**Finding the pressure at which CaF2 (fluorite) reaches a target maximum zone-centre phonon frequency without LO shift**

Our aim is to find the pressure at which CaF2 (fluorite) has a maximum zone-centre phonon frequency without LO shift of 392 cm⁻¹, within 4 cm⁻¹. To this end we carry out a series of PBEsol calculations in Quantum ESPRESSO. In answering this, we are restricted to the settings at which a run can be made, namely 0, 4, 8 and 16 GPa.

We begin at 0 GPa, where the calculation yields 320 cm⁻¹. A value that is too low at an end of the range tells us which way to go, since settings exist on one side only. The next step is 8 GPa, and this run gives 361 cm⁻¹.

The straight line through the two most recent runs crosses the target at about 14.0 GPa. Taking the closest available setting, 16 GPa, we find 395 cm⁻¹. The result therefore lies close enough to the target of 392 cm⁻¹, and we stop after three runs.

All of the runs described above appear in the table below, which keeps them in the order in which they were made.

| pressure (GPa) | max. phonon at Γ, no LO shift (cm⁻¹) |
|---|---|
| 0 | 320 |
| 8 | 361 |
| 16 | 395 |